# Selection of a crystal with a prescribed band gap from crystals of three elements

This record addresses the following question: which of 11 crystals of three elements has a band gap of 5.520 eV, within 0.200 eV? The band gap is calculated for one candidate at a time with PBE0@PBE in GPAW 26.7.0. The crystal structures were relaxed beforehand with r2SCAN.

The mean atomic mass, known for all candidates, is given in the table below.

| candidate | structure | mean atomic mass (u) |
|---|---|---|
| Cd2TeSe | P3m1 | 108 |
| WMoO6 | Cmmm | 47 |
| CsPbI3 | cubic perovskite | 144 |
| In6WO12 | R-3 | 56 |
| HfSnO3 | cubic perovskite | 69 |
| LaTaO4 | P2/c | 64 |
| La2WO6 | P2_12_12_1 | 62 |
| YTaO4 | P2/c | 56 |
| CaSO4 | Cmcm | 23 |
| Cs2TeCl6 | Fm-3m | 67 |
| SnSiO4 | P-42_1m | 35 |

In earlier results for crystals of three elements, the band gap was mostly smaller when the mean atomic mass was higher. This tendency is used to select among the candidates. For In6WO12, the first crystal calculated, the band gap is 4.329 eV. Too low, so the search moves to a lower mean atomic mass. SnSiO4, with 35 u, gives 4.749 eV. This result is too low. A crystal with a lower mean atomic mass is therefore next. This is CaSO4, with a mean atomic mass of 23 u. It gives 8.912 eV. After three runs, the search is complete and has not found the wanted crystal. The interval from 23 u to 35 u is where its mean atomic mass is expected to lie, judging by the results so far and the search rule, yet no remaining candidate falls inside it. The value closest to the aim of 5.520 eV was 4.749 eV, obtained for SnSiO4.